### Finding the pressure that gives TiSi2 (Fddd) the wanted lattice parameter c

The task here is to find the pressure at which TiSi2 (Fddd) has a lattice parameter c of 8.504 Å, allowing 0.004 Å either way. The calculations use PBEsol in Quantum ESPRESSO. I can only run the calculation at the following settings: 0, 2, 4 and 6 GPa.

The first run, at 2 GPa, gives 8.477 Å. My result is too low at this point. Since pressure usually shortens the lattice parameters, the next setting should be 0 GPa. It gives 8.505 Å. That meets the tolerance, and the search is complete. If I interpolate between the runs, the value of exactly 8.504 Å lies at about 0.07 GPa.